Calculations with PET-OMat-S in UPET are made one candidate at a time, to find which of 13 crystals that contain phosphorus has a density of 9.048 g/cm³, within 0.200 g/cm³.

The mean atomic mass of every candidate is already known and is listed below.

| candidate | mean atomic mass (u) |
|---|---|
| YAlAsP (Pmm2) | 55 |
| In3P2N (P3m1) | 70 |
| Fe5B2P (I4/mcm) | 41 |
| Ga3AsP2 (I-4m2) | 58 |
| ZrNiP2 (P4/nmm) | 53 |
| LiGe2BiP4 (I-4) | 61 |
| ZrHfCoP (P2_1/m) | 90 |
| Cu3PSe2S2 (C2) | 55 |
| Al2PN (R3m) | 25 |
| LiCo4Bi2P (P4/mmm) | 86 |
| AlSb2P3 (Imm2) | 61 |
| Al5GaP6 (Pmm2) | 33 |
| Al4As3P (R3m) | 45 |

Previous results offer a hint for crystals that contain phosphorus: where the mean atomic mass is higher, the density is mostly higher too. Starting with Al4As3P, the calculation gives 3.304 g/cm³. Since the value is below the target, LiCo4Bi2P follows, its mean atomic mass of 86 u being higher. It returns 7.282 g/cm³. Below the target, then. Next in line is ZrHfCoP, chosen for its higher mean atomic mass of 90 u, and it gives 9.089 g/cm³. This crystal fits, and the search ends here.